**Finding the biaxial strain in the (0001) plane at which Y2O3 (R-3c) reaches a target band gap**

Sought: the biaxial strain in the (0001) plane that brings the band gap of Y2O3 (R-3c) to 4.69 eV, within 0.02 eV. Each run uses PBE in VASP. The choice is limited to -1.5, -0.75, 0, +0.75 and +1.5 %, since calculations are possible at these settings and at no others.

Starting at −0.75 %, the result is 4.60 eV. Since the result is too low and a single run says nothing about direction, +0.75 % is tried next. The result is 4.40 eV.

A straight line through the last two runs reaches the target at about −1.43 %. The nearest available setting, −1.5 %, gives 4.70 eV. That result is within the tolerance, and the search stops after three runs.